Among 11 films that contain chromium, we look for one whose net spin moment per atom is 0.95 μB, to within 0.02 μB. Each candidate is calculated in turn with LDA, using VASP. The structures used here are not relaxed with the present method but had been relaxed earlier with PBEsol. The following table gives, for each candidate, the density of states near the Fermi level obtained in earlier calculations.

```
candidate	crystal structure	film	DOS within 0.2 eV of the Fermi level (states/eV per atom)
Ta6Cr4C5(11-20)	–	8 Å, Cr at the surface	0.751
CrSn2(0001)	P6_422	9.9 Å	0.871
TiCrSb2(10-10)	–	14 Å, Sb at the surface	0.642
CrCo2Si(110)	Heusler	3.9 Å	1.427
Ti2Cr2BiSb3(10-10)	–	14 Å, Bi at the surface	0.628
Ti2Cr2Sb3As(10-10)	–	14 Å, As at the surface	0.661
CrPtTe2(11-20)	P-3m1	8.3 Å	0.696
Cr2SbTe(11-20)	P-6m2	6.0 Å	0.626
Ti2Cr2Sb3P(10-10)	–	14 Å, P at the surface	0.695
TiCrN2(110)	P4/mmm	8.3 Å	0.721
ZnCrTe2(11-20)	R-3m	7.9 Å	0.513
```

Within films that contain chromium, earlier results show a higher density of states near the Fermi level mostly paired with a smaller net spin moment per atom, and this is what guides the choice here. For Ti2Cr2Sb3As(10-10), the first candidate, the calculation gives a net spin moment per atom of 0.58 μB. Since the value is too low, the next candidate is ZnCrTe2(11-20), with a lower density of states near the Fermi level of 0.513 states/eV per atom. Its result is 0.94 μB. The result meets the target of 0.95 μB within the tolerance, and this crystal is the one sought.